Using VASP with HSE06, the search determines the biaxial strain in its plane at which the minimum direct gap of AlI3 (single layer) equals 3.521 eV, within a tolerance of 0.006 eV. These calculations start from structures relaxed in a preceding step with r2SCAN. Runs are possible only at the following settings: 0, +1, +2 and +3 %.

The search begins at 0 %, where the calculation gives 3.398 eV. With the starting setting at the edge of what is available and its result below the target, the search can only proceed in one direction. It moves to +1 %, where the calculation returns 3.456 eV. From the last two points, a linear estimate places the target at roughly +2.1 %. The run at +2 %, the closest setting on offer, returns 3.507 eV. Continuing in the same direction, which proved correct but insufficient, the run at +3 % yields 3.523 eV. This result lies within the tolerance around the target of 3.521 eV, so the search stops here after four runs.